The task is to find the biaxial strain in the (001) plane at which the mean nearest-neighbour distance of NbO2 (I4_1/a) reaches 1.938 Å, within 0.001 Å. Calculations with PBEsol in VASP answer it. The search is limited to -1.5, -0.75, 0, +0.75 and +1.5 %. Runs cannot be made at any other setting.

First run: at 0 %, the value is 1.949 Å. So far the result is too high. Since stretching a crystal usually moves its atoms apart, the search moves to −1.5 %. That run gives 1.938 Å. The target is met. The search ends here, after two runs.